The aim is to find, among 13 crystals of space group Pm-3m, one with a shear modulus of 34.7 GPa within 4.0 GPa. Candidates are calculated one at a time with SevenNet-l3i5 in SevenNet.

From earlier calculations, the candidates have the following values of mean nearest-neighbour distance.

| candidate | mean nearest-neighbour distance (Å) |
|---|---|
| TiV3N4 | 2.08 |
| Hf3NbN4 | 2.26 |
| Ca3AuN | 2.62 |
| Zr3NbN4 | 2.29 |
| Zr3HfN4 | 2.30 |
| VMn3N | 2.01 |
| Ho3ScN4 | 2.40 |
| Y4PSe3 | 2.88 |
| Co4N | 2.02 |
| La3SnO | 2.74 |
| MgZn3Se4 | 2.71 |
| Li12Ag3Hg | 2.79 |
| Ti3InN4 | 2.19 |

The choice is guided by earlier results for crystals of space group Pm-3m: in these, a larger mean nearest-neighbour distance mostly accompanies a lower shear modulus.

The first candidate is Hf3NbN4, whose shear modulus comes out as 101.5 GPa. The result exceeds the target, so the search turns to a larger mean nearest-neighbour distance. With MgZn3Se4, whose mean nearest-neighbour distance is 2.71 Å, the value is 31.8 GPa. With the target at 34.7 GPa, this result is close enough, and the search concludes with this crystal.